Which of these 12 crystals that contain germanium reaches a minimum direct gap of 0.27 eV, within 0.03 eV? Candidates are calculated singly with vdW-DF-cx in SIESTA 5.4.2. The structures had been relaxed beforehand with a different method, rVV10.

For each candidate, the mean atomic mass is given:

| candidate | mean atomic mass (u) |
|---|---|
| GeSb2Te2S2 (R3m) | 91 |
| Zn3GeO4 (R3m) | 42 |
| In2Ge2O5 (P-3m1) | 51 |
| Sc2Ge2O5 (P-3m1) | 35 |
| GeBi2Sb2Se7 (P3m1) | 107 |
| Lu2Ge2O5 (P-3m1) | 64 |
| GeBi2Sb2Te7 (P3m1) | 136 |
| Sc3GeSbS7 (P3m1) | 46 |
| GeBi2Sb2S7 (P3m1) | 80 |
| Sc2GeTe2S2 (R3m) | 69 |
| GeBi3SbS7 (P3m1) | 87 |
| GeAs2Te2S2 (R3m) | 77 |

Earlier results for crystals that contain germanium show that a higher mean atomic mass mostly goes with a smaller minimum direct gap. This guides the choice.

The search begins with Sc2GeTe2S2, giving 0.89 eV.

This is too high, so a crystal with a higher mean atomic mass comes next: GeBi2Sb2Te7, with a mean atomic mass of 136 u. It gives 0.29 eV.

This is the crystal sought, found after two runs.